## Memo: which of the crystals of space group Cm meets the wanted minimum direct gap

This memo covers a search through 15 crystals of space group Cm for a minimum direct gap of 2.029 eV, with a tolerance of 0.100 eV. I run r2SCAN calculations in the unnamed plane-wave code on one candidate at a time.

For each candidate, the formation energy is known from earlier calculations:

| candidate | formation energy (eV/atom) |
|---|---|
| YAl3Ga2N6 | −1.1943 |
| Al5As4P | −0.6533 |
| AlGa2In2P5 | −0.4918 |
| Ga5As4P | −0.4682 |
| ZrHfGe2O8 | −2.6905 |
| Zn3Cd2Te3Se2 | −0.6418 |
| AlGaInP3 | −0.5238 |
| AlGaIn2AsP3 | −0.4753 |
| Al5BP6 | −0.6039 |
| Cd2PbTe2Se | −0.5135 |
| WSnO5 | −1.9474 |
| AlGaAsP | −0.5862 |
| In5As4P | −0.3866 |
| AlGa5P6 | −0.5621 |
| SnPI | −0.0766 |

Earlier results for crystals of space group Cm show that those with a higher formation energy mostly have a smaller minimum direct gap. This relation guides the choice among the candidates.

Starting with Al5As4P, I obtain a minimum direct gap of 2.294 eV. Since the result is above the target, I picked a crystal with a higher formation energy: AlGa2In2P5, at −0.4918 eV/atom. It gives 1.837 eV. The straight line through the last two results meets the target near a formation energy of −0.5597 eV/atom, so I ran AlGa5P6, whose formation energy of −0.5621 eV/atom is the closest left. It gives 2.155 eV. Above the target, so next comes Cd2PbTe2Se, whose formation energy is higher at −0.5135 eV/atom. It gives 1.289 eV. The value lies below the target, which points to a lower formation energy. The next candidate is AlGaInP3, with −0.5238 eV/atom, and it yields 2.023 eV. This is the crystal I was looking for, so the search ends here.